For a set of 10 crystals of space group R3m that contain phosphorus, the task is to find one with a band gap of 2.1 eV, within 0.1 eV. Candidates are calculated one by one with G0W0@PBE in VASP 6.6.1. The crystal structures had been relaxed with PBE before these calculations. Each candidate's mean atomic mass is known in advance and is given in the following table.

| candidate | mean atomic mass (u) |
|---|---|
| Ti2AlNi2P | 45 |
| AlGaAsP | 51 |
| Ti2AlPt2P | 91 |
| Al5As2P3 | 38 |
| Al3InP4 | 40 |
| Al4AsP3 | 34 |
| Ga3InP4 | 56 |
| AlGaSbP | 62 |
| Ti2AlPd2P | 61 |
| Zr2Co2SbP | 76 |

The choice was guided by earlier results for crystals of space group R3m that contain phosphorus, among which those with a higher mean atomic mass mostly have a smaller band gap. AlGaSbP is calculated first, with a result of 1.0 eV. The result is below the target, so we choose a crystal with a lower mean atomic mass, namely Al4AsP3 (34 u). It gives 2.1 eV. This crystal meets the target within the tolerance, which ended the search after two runs.